This search looks for the share of Sc replaced by Al that brings the maximum zone-centre vibration frequency of Sc3BiO6 (R3) to 671.23 cm⁻¹, within 5.00 cm⁻¹, using PBEsol in VASP. Calculations are available at 0, 33.3, 66.7 and 100 % and at no other settings.

Run one is at 100 % and gives 734.24 cm⁻¹. 33.3 % comes next, because the first run, made at an extreme setting, gave too high a value and left settings on one side only. Result: 669.33 cm⁻¹. This is within the tolerance, so the search ends.